Our task is to find the pressure at which Fe2PO5 (I4_1/amd) has a volume per atom of 10.895 Å³, within 0.030 Å³. We shall do this by running PBEsol calculations in VASP. Only the following settings are available for the runs: 0, 2.5, 5 and 10 GPa.

At 10 GPa, the first run comes out at 10.473 Å³.
At the moment the value is too low. It helps to recall that pressure lowers the volume per atom. Following this, we choose 5 GPa, and the result is 10.754 Å³.
Using a linear estimate based on the last two runs, the target should lie at about 2.5 GPa. We try 2.5 GPa, the nearest available setting, which gives 10.900 Å³.
This is within the tolerance, so the search ends here.

To sum up, the following table gathers the runs described so far, listed in the order in which they were done.

```
pressure (GPa)  volume per atom (Å³)
10                            10.473
5                             10.754
2.5                           10.900
```